This search goes through 9 crystals that contain aluminium to find one with a formation energy of −0.45 eV/atom, within 0.06 eV/atom. The formation energy is calculated with PBEsol in GPAW, one candidate at a time. Since the mean nearest-neighbour distance of each candidate was calculated earlier, we can list it right away:

| candidate | structure | mean nearest-neighbour distance (Å) |
|---|---|---|
| TiAl10W | P312 | 2.7584 |
| AlFeCoNi | P4mm | 2.4394 |
| MgAl2 | cubic Laves | 2.8541 |
| Al2GaInP4 | Cm | 2.3823 |
| AlGaSe3 | Cm | 2.4457 |
| Al2CuO4 | spinel | 1.9247 |
| TiAlN2 | P3m1 | 1.9253 |
| RbKAl2Cl8 | Cmmm | 2.5099 |
| Sc4AlGaAs6 | P3m1 | 2.5427 |

Here a trend helps: among crystals that contain aluminium, a larger mean nearest-neighbour distance mostly goes with a higher formation energy, according to earlier results. This guides which candidate to try next.

Starting with AlFeCoNi, the calculation yields −0.28 eV/atom.

That is too high, so next is a crystal with a smaller mean nearest-neighbour distance: Al2GaInP4, at 2.3823 Å. It gives −0.43 eV/atom.

This crystal matches the target, which ends the search after two runs.